Which of these 10 crystals of four elements has a refractive index of 2.367, within 0.020? The refractive index is calculated with PBE in VASP 6.6.1, one candidate at a time. From earlier calculations, the candidates have the following values of band gap.

\begin{tabular}{lrr}
\hline
candidate & structure & band gap (eV) \\
\hline
ZrTiGe2O8 & P2 & 2.5 \\
Li4GeS3O & Cmc2\_1 & 1.9 \\
AlCuNCl & P3m1 & 2.0 \\
BaSrCl2F2 & Imma & 5.7 \\
Sr2MgMoO6 & I4/m & 2.2 \\
LaTiSbO6 & P312 & 2.8 \\
Ca2MgMoO6 & I4/m & 2.4 \\
LaCuSeO & P4/nmm & 1.5 \\
ZnBeCdS3 & P3m1 & 1.8 \\
ScTiTaO6 & P4\_2nm & 2.3 \\
\hline
\end{tabular}

The choice here is guided by earlier results for crystals of four elements, where a larger band gap has mostly come with a lower refractive index.

The first candidate is LaCuSeO, and its refractive index comes out as 2.850.

That is too high, so the next candidate has a larger band gap: LaTiSbO6, with 2.8 eV. It gives 2.149.

A linear estimate based on the last two results gives a band gap of about 2.4 eV. Since Ca2MgMoO6 is nearest among those left, at 2.4 eV, it is calculated next and gives 2.230.

A straight line through the last two results puts the target at a band gap of about 1.7 eV. Of the candidates left, ZnBeCdS3 comes nearest, at 1.8 eV, and gives 2.413.

Drawing a straight line through the two latest results, the target should lie near a band gap of 2.0 eV. The closest remaining candidate is AlCuNCl (2.0 eV), which yields 2.379.

This crystal is within the tolerance, and the search is complete.